Goal: find, among 9 films that contain arsenic, a crystal with a surface energy of 0.748 J/m², within 0.030 J/m². We run SevenNet-l3i5 in SevenNet 0.13.0 on one candidate at a time.

Earlier calculations give us the mean nearest-neighbour distance for each candidate, listed here:

```json
[
  {"candidate": "CoNiAs2(11-20)", "crystal structure": "P-3m1", "film": "9.0 Å", "mean nearest-neighbour distance (Å)": 2.3274},
  {"candidate": "Co2AsP(010)", "crystal structure": "Pmn2_1", "film": "15.6 Å", "mean nearest-neighbour distance (Å)": 2.2533},
  {"candidate": "FeAgAs(001)", "crystal structure": "P4/nmm", "film": "12.2 Å", "mean nearest-neighbour distance (Å)": 2.5270},
  {"candidate": "EuCd2As2(0001)", "crystal structure": "P-3m1", "film": "14.5 Å", "mean nearest-neighbour distance (Å)": 2.8143},
  {"candidate": "FeAsSe(010)", "crystal structure": "P2_1/c", "film": "5.8 Å", "mean nearest-neighbour distance (Å)": 2.3304},
  {"candidate": "CoAs(010)", "crystal structure": "Pnma", "film": "7.0 Å", "mean nearest-neighbour distance (Å)": 2.3129},
  {"candidate": "AlGa2As3(11-20)", "crystal structure": "P3m1", "film": "4.1 Å", "mean nearest-neighbour distance (Å)": 2.4214},
  {"candidate": "Ga4As3P(11-20)", "crystal structure": "R3m", "film": "10.1 Å", "mean nearest-neighbour distance (Å)": 2.4208},
  {"candidate": "AlGa2AsP2(11-20)", "crystal structure": "P3m1", "film": "3.9 Å", "mean nearest-neighbour distance (Å)": 2.3361}
]
```

For films that contain arsenic, a larger mean nearest-neighbour distance has mostly gone with a lower surface energy in earlier results, so that's a useful guide here. We start with CoNiAs2(11-20), and its surface energy comes out at 0.990 J/m². Since the result is above the target, we pick AlGa2As3(11-20) with its larger mean nearest-neighbour distance of 2.4214 Å. That gives 0.496 J/m². A straight line through the last two results puts the target at a mean nearest-neighbour distance of about 2.3734 Å. The closest remaining candidate is AlGa2AsP2(11-20), at 2.3361 Å, and it gives 0.590 J/m². This is too low. A crystal with a smaller mean nearest-neighbour distance is next. This is FeAsSe(010), with a mean nearest-neighbour distance of 2.3304 Å. It gives 0.890 J/m². So here's where we ended up after four runs. Going by the results and the rule we searched with, the crystal we want should have a mean nearest-neighbour distance between 2.3304 Å and 2.3361 Å. None of the candidates we haven't tried falls in that window, though. The closest we got was FeAsSe(010), at 0.890 J/m².